For Ti5C2N3 (I4/mmm), the biaxial strain in the (110) plane is varied until the calculated in-plane stress equals -3.20 GPa within 0.60 GPa. All runs use PET-MAD-S 1.6 in UPET. Calculations are available only at the settings -1, -0.5, +0.5 and +1 %.

A first calculation at +0.5 % gives a value of 2.93 GPa.

At this stage the value was too high. It is known that more stretching needs more tensile stress. The search therefore turned to -0.5 %, and the result was -3.13 GPa. That result is within the tolerance, and the search is complete after two runs.